Among 12 crystals that contain strontium, we look for one whose longitudinal speed of sound is 4.610 km/s, allowing 0.070 km/s. Each candidate's longitudinal speed of sound is calculated in turn using PET-OMAD-S+D3(BJ) in UPET.

For reference, the table lists the mean nearest-neighbour distance of each candidate, taken from earlier calculations.

| candidate | structure | mean nearest-neighbour distance (Å) |
|---|---|---|
| SrS | rock salt | 2.95 |
| SrSnO3 | cubic perovskite | 2.18 |
| Sr4SeS3 | Pm-3m | 2.98 |
| NaSrIn3P4 | P-43m | 2.62 |
| BaSrZnMoO6 | F-43m | 2.10 |
| Na4SrCaV8O24 | P422 | 1.79 |
| Sr4Se3S | Pm-3m | 3.03 |
| Sr2SeS | P4/mmm | 3.00 |
| SrCl2 | fluorite | 2.96 |
| Sr2Ca2AsPBr2 | I4/mmm | 2.95 |
| SrSe | rock salt | 3.06 |
| SrCaPBr | P4/mmm | 2.94 |

Among crystals that contain strontium, a larger mean nearest-neighbour distance has mostly gone together with a lower longitudinal speed of sound in earlier results. This trend, which we apply only within crystals that contain strontium, guides our choice.

BaSrZnMoO6 is calculated first, and its longitudinal speed of sound is 6.155 km/s. The result is too high, so we pick Sr2SeS, which has a larger mean nearest-neighbour distance of 3.00 Å. Its calculation gives 4.599 km/s. This crystal satisfies the target of 4.610 km/s, which ends the search.